We determine the pressure for which the lattice parameter a of Si3GeC4 (P3m1) equals 3.085 Å within 0.005 Å, and we do so by running PBE calculations in VASP 6.6.1. Our runs are limited to the settings 0, 5, 10 and 20 GPa.

We start at 5 GPa and obtain 3.106 Å. The current value is too high, and pressure usually shortens the lattice parameters. The next setting is therefore 20 GPa. It returns 3.042 Å. We fit a straight line to the last two runs and find the target at roughly 9.9 GPa. Running at 10 GPa, the nearest available setting, gives 3.083 Å. The result falls within the tolerance, so no further run is needed.